Crystals of four elements and their bulk moduli: finding a match

We have 9 crystals of four elements and want one whose bulk modulus is 73.2 GPa, plus or minus 2.0 GPa. One candidate at a time, we calculate it with LDA in CP2K.

The table below lists the mean nearest-neighbour distance for every candidate, taken from earlier calculations.

| candidate | structure | mean nearest-neighbour distance (Å) |
|---|---|---|
| Si2Ge2PbC | Imm2 | 2.103 |
| Ga2InAs2P | I-4m2 | 2.435 |
| Si4GeSnC2 | I-4 | 2.053 |
| Al2In2As3P | Amm2 | 2.452 |
| Sb2TeSeS | P2/m | 2.798 |
| GaIn2As2P | Cm | 2.441 |
| AlGaCdTe4 | I-4 | 2.641 |
| Ga4SbAsP2 | I-4 | 2.390 |
| MgZn2Cd3Te6 | P31m | 2.687 |

Earlier results for crystals of four elements show that those with a larger mean nearest-neighbour distance mostly have a lower bulk modulus. That gives us a way to choose the next candidate.

Let's begin with Si2Ge2PbC. Its bulk modulus is 91.9 GPa. Too high. We go to a larger mean nearest-neighbour distance and take Ga4SbAsP2, whose mean nearest-neighbour distance is 2.390 Å. That gives 75.5 GPa. A straight line through the last two results puts the target at a mean nearest-neighbour distance of about 2.430 Å. Of the crystals left, Ga2InAs2P comes nearest with 2.435 Å, and it gives 72.4 GPa. That is within the tolerance, so this crystal is the one we were looking for, found after three runs.